Among 16 films that contain gallium, the one with an ionisation energy of 5.4 eV, within 0.1 eV, was sought. The ionisation energy was calculated for one candidate at a time with r2SCAN in VASP. The following table gives the band gap of the candidates, taken from earlier calculations.

| candidate | crystal structure | film | band gap (eV) |
|---|---|---|---|
| Ga2AsP(11-20) | R3m | 11.8 Å | 1.3 |
| Al2GaAs3(11-20) | P3m1 | 4.0 Å | 2.2 |
| Ga2InSbAs2(100) | Imm2 | 6.3 Å | 0.5 |
| Al2GaB3N6(10-10) | P31m | 12.8 Å | 3.0 |
| Al3Ga2As5(11-20) | R3m | 4.0 Å | 2.1 |
| LiGaSe2(110) | I-42d | 6.2 Å | 2.8 |
| GaIn2SbAs2(010) | Cm | 6.4 Å | 0.6 |
| Al4GaSb5(11-20) | R3m | 4.3 Å | 1.6 |
| AlGaAsN(11-20) | R3m | 5.4 Å | 0.6 |
| GaIn2Sb2As(010) | Imm2 | 13.3 Å | 0.3 |
| Al5GaSb6(010) | Cm | 19.8 Å | 0.9 |
| Al3GaBiAs3(11-20) | R3m | 6.2 Å | 0.3 |
| SrAl2GaAs(11-20) | P3m1 | 4.2 Å | 0.9 |
| AlGa4Sb2As3(11-20) | R3m | 6.2 Å | 0.4 |
| AgGaS2(110) | I-42d | 8.0 Å | 2.1 |
| GaN(110) | zinc blende | 8.0 Å | 1.9 |

The selection was guided by earlier results for films that contain gallium, in which a larger band gap is mostly accompanied by a higher ionisation energy.

The first candidate is SrAl2GaAs(11-20), whose ionisation energy was calculated as 4.0 eV.

As the value fell short of the target, LiGaSe2(110), whose band gap is larger at 2.8 eV, was calculated next and gave 6.1 eV.

A straight line through the last two results indicates a band gap near 2.2 eV. Among those left, Al2GaAs3(11-20) (2.2 eV) is nearest and gave 5.8 eV.

The two most recent results, joined by a straight line, point to a band gap of roughly 1.4 eV. Ga2AsP(11-20), with 1.3 eV, is the nearest remaining candidate, and its calculation gave 5.3 eV.

The search was accordingly concluded, this crystal being the one that was looked for.